**What biaxial strain in the (0001) plane gives C (P6_3/mmc) the mean nearest-neighbour distance we are after**

The question is simple: for which biaxial strain in the (0001) plane does the mean nearest-neighbour distance of C (P6_3/mmc) come to 1.4726 Å, within a margin of 0.0020 Å? Calculations with rVV10 in Quantum ESPRESSO supply the answer. The calculations can only be run at a fixed set of settings, however: 0, +1, +2 and +3 %.

At 0 %, the starting point, the result is 1.4302 Å. So far the value is too low. Since stretching a crystal usually moves its atoms apart, the next setting to try is +1 %, which gives 1.4445 Å. The linear estimate from the two latest runs is about +3.0 %. Running at +3 %, the nearest possible setting, gives 1.4731 Å. That is within the tolerance, so the search stops here.

The table below lists every calculation described above, in the order in which it was carried out.

```
strain (%)	mean nearest-neighbour distance (Å)
0	1.4302
1	1.4445
3	1.4731
```